A target formation energy among crystals that contain tantalum

Here are 10 crystals that contain tantalum. We want one whose formation energy comes to -1.256 eV/atom, within 0.050 eV/atom. Candidates are calculated one after another with r2SCAN in the unnamed code. The following table shows the mean nearest-neighbour distance of each candidate. These values come from earlier calculations.

| candidate | mean nearest-neighbour distance (Å) |
|---|---|
| TiTaNbCN2 (P1) | 2.09 |
| TaMoN (P3m1) | 2.14 |
| TiTa2CN2 (P-6m2) | 2.20 |
| ZrTaVN3 (P-6) | 2.11 |
| TaNb2C3 (P-6m2) | 2.27 |
| Ta5VN6 (Cm) | 2.06 |
| TiTaW2 (Heusler) | 2.77 |
| HfTaVC2 (R3m) | 2.16 |
| Y2TaN3O (Immm) | 2.06 |
| TaCo2Ru (P4/mmm) | 2.62 |

Past calculations on crystals that contain tantalum point to a trend. A larger mean nearest-neighbour distance mostly comes with a higher formation energy. This guides the choice of candidates.

We start with TaCo2Ru. The calculation gives -0.103 eV/atom.

This is above the target. A candidate with a smaller mean nearest-neighbour distance should help, and HfTaVC2 has one, at 2.16 Å. Its result is -0.687 eV/atom.

The result is too high. The next pick is Ta5VN6, with a smaller mean nearest-neighbour distance of 2.06 Å. It returns -1.306 eV/atom.

Ta5VN6 meets the target with -1.306 eV/atom. That took three runs.